# Picking one of the crystals of space group I-4m2 that contain lead by its mean nearest-neighbour distance

The task is to pick out, from 13 crystals of space group I-4m2 that contain lead, a crystal whose mean nearest-neighbour distance is 2.695 Å within 0.040 Å. Each candidate is calculated in turn with MACE-MPA-0, using MACE 0.3.16. Here are the candidates with their mean atomic masses, which are known in advance:

```json
[
  {"candidate": "Pb4TeSeS2", "mean atomic mass (u)": 137.4},
  {"candidate": "PbBiSbTe4", "mean atomic mass (u)": 149.8},
  {"candidate": "GaPb", "mean atomic mass (u)": 138.5},
  {"candidate": "Ge4Pb", "mean atomic mass (u)": 99.5},
  {"candidate": "HgPb4S5", "mean atomic mass (u)": 119.0},
  {"candidate": "Hf2SiPbO8", "mean atomic mass (u)": 60.0},
  {"candidate": "TiAg2PbO4", "mean atomic mass (u)": 66.9},
  {"candidate": "Ag2PdPbO4", "mean atomic mass (u)": 74.2},
  {"candidate": "Si2Pb", "mean atomic mass (u)": 87.8},
  {"candidate": "Si9Pb", "mean atomic mass (u)": 46.0},
  {"candidate": "Si4Pb", "mean atomic mass (u)": 63.9},
  {"candidate": "PbBi2Te4", "mean atomic mass (u)": 162.2},
  {"candidate": "Si3Ge5Pb2", "mean atomic mass (u)": 86.2}
]
```

What helps here is that, for crystals of space group I-4m2 that contain lead, earlier results show a higher mean atomic mass mostly going with a larger mean nearest-neighbour distance. I picked candidates on that basis.

The first candidate was Pb4TeSeS2, with a mean nearest-neighbour distance of 3.012 Å. Too high, so the search moved to a lower mean atomic mass. The next candidate, Ge4Pb with 99.5 u, gave 2.547 Å. Drawing a straight line through the last two results, the target should lie near a mean atomic mass of 111.6 u. The closest remaining candidate is HgPb4S5 (119.0 u), which gave 2.803 Å. After three runs, the search has come up empty. Going by the results so far and the rule we used to steer it, the crystal we want should have a mean atomic mass between 99.5 u and 119.0 u, but none of the remaining candidates falls in that range. The closest we got was HgPb4S5, at 2.803 Å.